The task is to find the biaxial strain in the (001) plane at which FeCo3 (Cmmm) has a maximum atomic spin moment of 2.473 μB, to within 0.004 μB. The answer is sought through PBEsol calculations in FLEUR MaX-R8.1. Calculations are available at the following settings only: -2.4, -1.2, 0, +1.2 and +2.4 %.

A first run at 0 % gives 2.452 μB. The value falls short of the target. As one run does not reveal the direction, -1.2 % is tried next, giving 2.431 μB. The straight line through the two most recent results meets the target at about +1.2 %. The nearest possible setting is +1.2 %, and it gives 2.474 μB. This falls within the tolerance of the target, so the search ends.